This section determines the pressure at which CoPtO2 (R-3m) has a lattice parameter a of 2.7497 Å, within 0.0030 Å, using PBEsol in VASP 6.6.1. Runs are restricted to 0, 5, 10 and 15 GPa, and no intermediate settings can be computed.

A first run at 0 GPa results in 2.8076 Å. Because pressure usually shortens the lattice parameters, a value that is too high calls for a move toward 10 GPa. The run there gives 2.7664 Å. A straight line through the last two runs reaches the target at about 14.1 GPa. The nearest available setting is 15 GPa, which gives 2.7483 Å. That is close enough to 2.7497 Å, so the search stops after three runs.

Listed in the following table are all runs, in the order they were made.

```
pressure (GPa)   a (Å)
0               2.8076
10              2.7664
15              2.7483
```